Among 10 crystals of space group Imm2 that contain tin, I look for a maximum zone-centre phonon frequency without LO shift of 228 cm⁻¹ within 20 cm⁻¹. Each candidate is calculated in turn with PET-MAD-S 1.6 in UPET 0.3.1.

The volume per atom of each candidate is known from earlier calculations and is listed in the table below.

```json
[
  {"candidate": "Au2SnS3", "volume per atom (Å³)": 23.7},
  {"candidate": "CuAuSn2", "volume per atom (Å³)": 20.9},
  {"candidate": "GeSn4C", "volume per atom (Å³)": 25.9},
  {"candidate": "GeSn5Pb4", "volume per atom (Å³)": 36.6},
  {"candidate": "GeSn3Pb2", "volume per atom (Å³)": 35.4},
  {"candidate": "Si3GeSn2", "volume per atom (Å³)": 25.2},
  {"candidate": "Ge3Sn3N8", "volume per atom (Å³)": 11.6},
  {"candidate": "Au2SnTe3", "volume per atom (Å³)": 32.6},
  {"candidate": "Zr3Sn3N8", "volume per atom (Å³)": 13.4},
  {"candidate": "Au2SnSe3", "volume per atom (Å³)": 27.0}
]
```

Since earlier results for crystals of space group Imm2 that contain tin mostly pair a larger volume per atom with a lower maximum zone-centre phonon frequency without LO shift, I use the volume per atom to pick which candidate to try.

1. I begin with GeSn3Pb2 and find a maximum zone-centre phonon frequency without LO shift of 203 cm⁻¹.
2. With the result below the target, I move to Au2SnSe3, whose volume per atom of 27.0 Å³ is smaller. The calculation gives 229 cm⁻¹.

This crystal matches the target of 228 cm⁻¹ within the tolerance, so it is the one I was looking for. The search took two runs.